The question is which of 8 crystals that contain beryllium has a maximum zone-centre phonon frequency without LO shift of 739 cm⁻¹, within 10 cm⁻¹. We calculate the maximum zone-centre phonon frequency without LO shift for one candidate at a time, with HSE06 in the unnamed plane-wave code. Previous calculations provide the mean nearest-neighbour distance of all candidates, and we summarise them in the table that follows.

```json
[
  {"candidate": "BeO (P4_2/mnm)", "mean nearest-neighbour distance (Å)": 1.612},
  {"candidate": "Be2Si (antifluorite)", "mean nearest-neighbour distance (Å)": 2.284},
  {"candidate": "BeCdSi2As4 (I-4)", "mean nearest-neighbour distance (Å)": 2.356},
  {"candidate": "Be4CdTe5 (I-4m2)", "mean nearest-neighbour distance (Å)": 2.488},
  {"candidate": "Mg3BeTe4 (P-43m)", "mean nearest-neighbour distance (Å)": 2.603},
  {"candidate": "BeCu3O4 (P-43m)", "mean nearest-neighbour distance (Å)": 1.743},
  {"candidate": "Be2GeSnAs4 (I-4)", "mean nearest-neighbour distance (Å)": 2.324},
  {"candidate": "BeCu3Te4 (P-43m)", "mean nearest-neighbour distance (Å)": 2.452}
]
```

The choice is guided by earlier results for crystals that contain beryllium. In those, crystals with a larger mean nearest-neighbour distance mostly show a lower maximum zone-centre phonon frequency without LO shift. We begin with Be2GeSnAs4. Result: 554 cm⁻¹. The result is below the target. We therefore choose a candidate with a smaller mean nearest-neighbour distance, namely BeCu3O4 (1.743 Å), and obtain 737 cm⁻¹. That meets the target of 739 cm⁻¹, so the search stops with this crystal.